**VW (Cmmm): finding the biaxial strain in the (001) plane that gives a chosen strain normal to the plane**

Which biaxial strain in the (001) plane puts the strain normal to the plane of VW (Cmmm) at −2.1 %, within 0.2 %? Calculations with revPBE in GPAW settle it. Runs are only available at -2, -1, +1 and +2 %.

I started at −2 % and got 2.2 %. So far the result is too high. Because a crystal that is stretched in a plane usually gets thinner across it, the setting moves to −1 %, which gives 1.1 %. The last two runs, joined by a straight line, put the target near +1.9 %. The closest available, +2 %, gives −2.0 %. Close enough to −2.1 %, so that ends the search after three runs.